The question is which of 12 crystals that contain lanthanum has a maximum zone-centre phonon frequency without LO shift of 679.8 cm⁻¹, within 30.0 cm⁻¹. The maximum zone-centre phonon frequency without LO shift is calculated for one candidate at a time with MACE-MPA-0 in MACE.

The following table gives, for each candidate, the bulk modulus taken from earlier calculations.

| candidate | structure | bulk modulus (GPa) |
|---|---|---|
| KLaTi2O6 | P4/mmm | 181.17 |
| LaB6 | Pm-3m | 202.09 |
| La2Al4Ag3Au3 | Amm2 | 88.07 |
| CaLa2NbO6 | P2_1/c | 127.85 |
| La3Al2Ga2Cl | Cm | 55.72 |
| LaSc2BO6 | R32 | 115.55 |
| LaScO3 | C2/m | 111.04 |
| KLaRu2S6 | P4/mmm | 84.13 |
| LaTe | rock salt | 55.12 |
| LaGe3 | Cu3Au type | 72.53 |
| LaTiRu2O6 | R3 | 173.71 |
| La2O3 | P-3m1 | 106.41 |

Earlier results show a trend for crystals that contain lanthanum: those with a higher bulk modulus mostly have a higher maximum zone-centre phonon frequency without LO shift. Candidates are chosen with this in mind. The first crystal taken up is LaTiRu2O6, and its maximum zone-centre phonon frequency without LO shift is found to be 555.6 cm⁻¹. This is below the target, so a crystal with a higher bulk modulus is taken next. The choice is LaB6, whose bulk modulus is 202.09 GPa, and it gives 1246.5 cm⁻¹. The straight line defined by the two most recent results reaches the target at a bulk modulus near 178.81 GPa. Accordingly, KLaTi2O6 is calculated next, its bulk modulus of 181.17 GPa being the closest among those left. The result is 735.4 cm⁻¹. After three runs, the search ends without a crystal at the target of 679.8 cm⁻¹. The results obtained and the search rule place the expected bulk modulus between 173.71 GPa and 181.17 GPa, but no candidate that remains untested lies in that range. The nearest value was recorded for KLaTi2O6, at 735.4 cm⁻¹.